**Minimum direct gap of AlF3 (ReO3 type) as a function of biaxial strain in the (001) plane**

Calculations with vdW-DF-cx in SIESTA 5.4.2 were used to find the biaxial strain in the (001) plane that brings the minimum direct gap of AlF3 (ReO3 type) to 8.45 eV within 0.02 eV. The computed settings are restricted to -3, -2, -1 and 0 %.

A first run was made at 0 %. It gives 8.33 eV. An end setting was used first and its value is too low. Only one side is left to search, and -1 % comes next, with 8.44 eV. This value lies within the tolerance of the target, and the search stops here.